Using the unnamed code with r2SCAN+D3(BJ), I searched for the strain along [11-20] under uniaxial stress at which the mean nearest-neighbour distance of HfSnSe2S2 (P3m1) comes to 2.597 Å, within 0.001 Å. The runs are limited to the following settings: -2.25, -1.5, -0.75 and 0 %.

Starting point 0 %, result 2.604 Å. The value so far is too high. Since stretching a crystal usually moves its atoms apart, the next run goes to −1.5 %, which gives 2.593 Å. A linear estimate gives about −0.95 %. The closest available setting is −0.75 %, with 2.599 Å. This search ends without a match. The target, 2.597 Å, falls between the results for the neighbouring settings −1.5 % and −0.75 %, and neither is close enough. −0.75 % comes nearest, with 2.599 Å. A linear estimate puts the target at roughly −1.00 %.